Target: a mean nearest-neighbour distance of 2.4315 Å for Ta2WMoS8 (P3m1), within 0.0006 Å. Variable: pressure. Method: rev-vdW-DF2 in CP2K 2026.2. Runs can be made only at 0, 1, 2 and 3 GPa. Settings in between cannot be run.

The first run is at 2 GPa. It gives 2.4346 Å. Because pressure usually brings the atoms closer together and the current value is too high, the next setting to try is 3 GPa. This yields 2.4311 Å. This lies within the tolerance. The search ends.